**The maximum zone-centre vibration frequency of In4SbP3 (I-42m) and the share of P replaced by As that delivers it**

Our target is a maximum zone-centre vibration frequency of 308.6 cm⁻¹ for In4SbP3 (I-42m), within 5.0 cm⁻¹, and the setting to vary is the share of P replaced by As. Each run is a MACE-MPA-0 calculation in MACE 0.3.16. Any answer has to come from a short list, since runs are available at 0, 33.3, 66.7 and 100 % and nowhere in between.

At 33.3 %, the starting point, the result is 289.8 cm⁻¹. The result lies below the target. To learn which way to move, we need a second point, so the next run is at 100 %. It comes out at 207.7 cm⁻¹. That was the wrong direction, so the next run is on the other side, at 0 %, and gives 308.7 cm⁻¹. This falls within the tolerance of the target, and the search ends after three runs.